Goal: an ionisation energy of 5.3 eV, within 0.1 eV, among 10 films with (110) faces. The ionisation energy comes from WC calculations in PySCF 2.15.1, one candidate at a time. Structural relaxation was done beforehand with PBE. The following table shows the band gap of the candidates, as obtained in earlier calculations.

| candidate | crystal structure | film | band gap (eV) |
|---|---|---|---|
| BN(110) | zinc blende | 6.4 Å | 2.15 |
| CsKSnCl6(110) | F-43m | 14.9 Å | 2.58 |
| InP(110) | – | 13 Å, P at the surface | 0.95 |
| PbTe(110) | rock salt | 11.6 Å | 0.28 |
| In3SbP2(110) | – | 13 Å, Sb at the surface | 0.32 |
| InAs(110) | zinc blende | 6.6 Å | 0.45 |
| Zn3TeSe2(110) | – | 12 Å, Te at the surface | 1.29 |
| Li2S(110) | antifluorite | 6.1 Å | 3.21 |
| ZnSe(110) | – | 12 Å, Se at the surface | 1.58 |
| Zn3Se2S(110) | – | 12 Å, S at the surface | 1.51 |

Earlier results for films with (110) faces show that those with a larger band gap mostly have a higher ionisation energy. This guides the choice of the next candidate. CsKSnCl6(110) is calculated first and gives 7.2 eV. The result is above the target. I turn to a crystal with a smaller band gap, InAs(110) (0.45 eV), which gives 4.9 eV. The last two results, on a straight line, call for a band gap near 0.82 eV. InP(110) comes closest with 0.95 eV and gives 5.3 eV. With this, the crystal that meets the target of 5.3 eV is found, and the search ends.